Which of 8 crystals of space group Pmm2 that contain tellurium has a formation energy of −0.40 eV/atom, within 0.01 eV/atom? The formation energy is calculated for one candidate at a time with MACE-MPA-0 in MACE 0.3.16. Earlier calculations provide the mean nearest-neighbour distance for every candidate, as shown below.

| candidate | mean nearest-neighbour distance (Å) |
|---|---|
| Zn2Cd2Te2SeS | 2.5621 |
| ZnCd3Te2SeS | 2.6096 |
| MnCd3Te4 | 2.8210 |
| KAlTeS | 2.5881 |
| Mg2CdHgTe3S | 2.6910 |
| Zn4Te2SeS | 2.4936 |
| Hg4Te2SeS | 2.7135 |
| Cd4Te2SeS | 2.6964 |

Earlier results for crystals of space group Pmm2 that contain tellurium show that those with a larger mean nearest-neighbour distance mostly have a higher formation energy, which guides the choice of candidates.

The first candidate, ZnCd3Te2SeS, gives a formation energy of −0.55 eV/atom. Since the value is too low, Mg2CdHgTe3S follows, with its larger mean nearest-neighbour distance of 2.6910 Å. The result is −0.66 eV/atom. Against the rule of thumb, Mg2CdHgTe3S lies further from the target, a sign that mean nearest-neighbour distance is not all that counts. To raise the result, MnCd3Te4, with a larger mean nearest-neighbour distance of 2.8210 Å, is calculated next: −0.41 eV/atom. This crystal meets the criterion, and the search concludes after three runs.